We vary the pressure for Ba2ZrHfO6 (P4/mmm). The goal is a change in volume per atom of −3.00 %, within 0.20 %. The calculations use MACE-MPA-0 in MACE 0.3.16. Only a fixed set of settings is available. These are 1.5, 3, 4.5 and 6 GPa.

A first run at 3 GPa gives −1.85 %. The value is too high. To find the direction, we try 4.5 GPa. This gives −2.70 %. The result moved toward the target and stopped short. The next setting is 6 GPa, further on. It yields −3.52 %. The settings 4.5 GPa and 6 GPa are neighbours. The target of −3.00 % lies between their results. Neither result is within the tolerance. The closer one is 4.5 GPa, with −2.70 %. A straight line between the two results reaches −3.00 % at about 5.0 GPa.

The table below lists all runs described above, in the order in which they were made.

\begin{tabular}{lr}
\hline
pressure (GPa) & change in volume (\%) \\
\hline
3 & -1.85 \\
4.5 & -2.70 \\
6 & -3.52 \\
\hline
\end{tabular}